Objective: find the shear strain between [0001] and [1-100] at which the band gap of SiC (R3m) reaches 1.356 eV within 0.010 eV. Each run is a PBEsol calculation in VASP 6.6.1. Runs are available only at the following settings: 0, +1.12, +2.25 and +3.38 %.

At 0 %, the calculated value is 1.604 eV. First run: boundary setting, value too high. Consequently only one direction is open. The next run, with +1.12 %, returns 1.532 eV. A straight line through the two most recent results crosses the target at approximately +3.9 %. Calculated at +3.38 %: 1.351 eV. The tolerance is met. No further runs are made.